Search for the share of Te replaced by S that gives ZnTe (zinc blende) a target density

At which share of Te replaced by S does ZnTe (zinc blende) have a density of 5.1 g/cm³? A deviation of up to 0.1 g/cm³ is accepted. The search uses PET-MAD-S 1.6 calculations run in UPET. Only the settings 0, 25, 50, 75 and 100 % are available for runs.

The search starts at 0 %. The result is 5.6 g/cm³. The first run used a setting at one end of the range. Its result was too high. Only settings on one side now remain. The next run uses 50 %. It gives 5.1 g/cm³. The target of 5.1 g/cm³ is met within the tolerance. The search stops here.